Goal: the biaxial strain in the (0001) plane at which MoSe2 (P6_3/mmc) has a volume per atom of 20.06 Å³, within 0.06 Å³. Calculations with MACE-MPA-0+D3(BJ) in MACE. Only -2, -1, 0, +1 and +2 % are available as settings.

At 0 % the result is 20.37 Å³. The value is too high. Since stretching a crystal usually gives it more volume, the next setting is −2 %, which gives 19.78 Å³. A straight line through the last two runs reaches the target near −1.1 %. The nearest available setting is −1 %, which gives 20.08 Å³. The target of 20.06 Å³ is met within tolerance, so the search stops here.